Finding the volume per atom that gives Lu (Pm-3m) the wanted pressure

For Lu (Pm-3m), we search for the volume per atom that gives a pressure of 0.0 GPa within 0.3 GPa, calculating each setting with BLYP in the unnamed code. Keep in mind that calculations are available only at 31.547, 32.918, 34.29, 35.661, 37.033 and 38.405 Å³, so the answer has to be one of these settings.

The first run, at 35.661 Å³, gives -1.0 GPa. So far the result is too low. Recall that a smaller volume means a higher pressure. Following that, we try 34.29 Å³ next and obtain 0.0 GPa. This meets the target of 0.0 GPa within the tolerance, so no further runs are needed.